## Search over biaxial strain in the (0001) plane for the strain normal to the plane of LiAlO2 (R-3m)

At which biaxial strain in the (0001) plane does LiAlO2 (R-3m) have a strain normal to the plane of 0.602 %? Tolerance 0.060 %. Runs use PBEsol in Quantum ESPRESSO 7.5. We can compute at -2.4, -1.2, +1.2 and +2.4 % and at no other settings.

At +1.2 % the value is −0.290 %. The result is too low. From physics, a crystal that is stretched in a plane usually gets thinner across it. So the search goes to −1.2 %. It gives 0.286 %. By a straight line through the last two points, the target lies at about −2.5 %. The run at −2.4 %, the closest setting available, gives 0.570 %. Close enough to 0.602 %. Search done after three runs.